### A target formation energy among crystals of space group Pc

Among 11 crystals of space group Pc, which one has a formation energy of -2.982 eV/atom, within 0.100 eV/atom? We calculate the formation energy one candidate at a time with PBEsol in VASP. To start with, this is the volume per atom of each candidate from earlier calculations:

```
candidate,volume per atom (Å³)
Cu3AsSe4,20.32
ZrVO4,10.54
ZnCd2HgS4,23.44
AlGaAg2Te4,29.87
BaHg2Si2S7,27.01
Ag4TeSe,20.66
Na2BeSiO4,10.76
KH2BrCl2O,24.78
ZrWO4,10.94
Ga4SbAs2P,23.31
Na2AlGaO4,12.81
```

For crystals of space group Pc, earlier results show that the volume per atom and the formation energy mostly rise together, with a larger volume per atom going along with a higher formation energy, and that guides the search. The first calculation is for ZrWO4, and the result is -2.601 eV/atom. The result is too high, so a crystal with a smaller volume per atom comes next: ZrVO4, with a volume per atom of 10.54 Å³. It gives -2.958 eV/atom. So the search stops here, since this crystal is the one we were after, found after two runs.